The task is to find the biaxial strain in the (001) plane that gives Y2Ti2O7 (C2/m) a volume per atom of 14.98 Å³. The result may differ from the target by 0.01 Å³. Each run uses PBE in CP2K. Calculations are available only at -0.8, 0, +0.8 and +1.6 %.

The first setting tried is +0.8 %. The calculation gives 15.18 Å³. The last value was too high. It is known that stretching a crystal usually gives it more volume. We therefore try -0.8 %. With this setting the result is 14.98 Å³. The result falls inside the tolerance. The search is complete.